### Setting the lattice parameter b of Si3Ge2C (Cm) through the choice of share of Ge replaced by As

For Si3Ge2C (Cm), the share of Ge replaced by As giving a lattice parameter b of 3.63 Å within 0.01 Å is located with PBEsol calculations in the unnamed plane-wave code. The accessible settings are limited to 0, 8.33, 12.5 and 25 %.

At 0 %, the first run yields 3.59 Å. The value from the first run, made at an extreme setting, is below the target. The search therefore moves to the settings on one side, starting with 12.5 %, which gives 3.65 Å. A linear estimate from the last two runs puts the target at about 8.3 %. The nearest setting available is 8.33 %, which gives 3.63 Å. The result matches the target of 3.63 Å within tolerance, and no further runs are needed.

All runs described above are listed below in the order in which they were performed.

```
share replaced (%),b (Å)
0,3.59
12.5,3.65
8.33,3.63
```